Here we search 11 crystals of space group Cm that contain sulfur for a formation energy of −0.2711 eV/atom within 0.0200 eV/atom. We run rev-vdW-DF2 calculations in VASP, one candidate after the other.

For each candidate, the mean nearest-neighbour distance is known from previous calculations. We list these values first.

| candidate | mean nearest-neighbour distance (Å) |
|---|---|
| Mo4Te4Se3S | 2.572 |
| Bi2Sb2TeSe3S2 | 2.798 |
| Bi3SbTe2Se2S2 | 2.875 |
| HfSn2Se5S | 2.668 |
| CdPbS2 | 2.689 |
| Mo4Te5SeS2 | 2.558 |
| Bi2Sb2Te3SeS2 | 2.845 |
| Bi6Te3SeS5 | 2.866 |
| Ga3InS4 | 2.371 |
| Sb4Te4SeS | 2.919 |
| ReWS4 | 2.400 |

We can use what is known about crystals of space group Cm that contain sulfur. In earlier results, those with a larger mean nearest-neighbour distance mostly had a higher formation energy, and we choose the next candidate accordingly. We start with Ga3InS4. Its formation energy is −0.6873 eV/atom. To bring the result up, we pick a crystal with a larger mean nearest-neighbour distance, namely Bi2Sb2Te3SeS2 at 2.845 Å. The calculation gives −0.2445 eV/atom. A linear estimate from the last two results points to a mean nearest-neighbour distance near 2.817 Å. The closest remaining candidate is Bi2Sb2TeSe3S2 (2.798 Å), which gives −0.2985 eV/atom. After three runs, the search ends without a match. The results so far, together with the rule that guided the search, place the wanted crystal at a mean nearest-neighbour distance between 2.798 Å and 2.845 Å, but none of the untried candidates falls in that range. The closest result was that of Bi2Sb2Te3SeS2, at −0.2445 eV/atom.